At which strain along [1-100] under uniaxial stress does the uniaxial stress of ZrWMo4N6 (P3m1) come to 13.312 GPa, within 1.000 GPa? This was determined from r2SCAN calculations in VASP. Calculations can be carried out at -3, -1.5, +1.5 and +3 % only.

Starting at +1.5 %, the result is 6.621 GPa. The value so far is too low. Since more stretching needs more tensile stress, the next run uses +3 %, which gives 12.880 GPa. That lies within the tolerance, and no further runs were needed.